Adjusting the biaxial strain in the (0001) plane to set the strain normal to the plane of Al2PN (P3m1)

The target is a strain normal to the plane of 0.8 % for Al2PN (P3m1), with a tolerance of 0.1 %. We vary the biaxial strain in the (0001) plane and calculate each setting with PET-OMat-S in UPET 0.3.1. Keep in mind that calculations can be run only at -2.4, -1.2, +1.2 and +2.4 %, so the answer has to be one of these settings.

A first run at +2.4 % yields -1.4 %.
The result so far is too low, and a crystal that is stretched in a plane usually gets thinner across it. On that basis the search continues with +1.2 %, which returns -0.7 %.
The last two points, joined by a straight line, suggest about -1.4 %. We take the nearest available setting, -1.2 %, which gives 0.8 %.
That is close enough to the target of 0.8 %, and the search stops after three runs.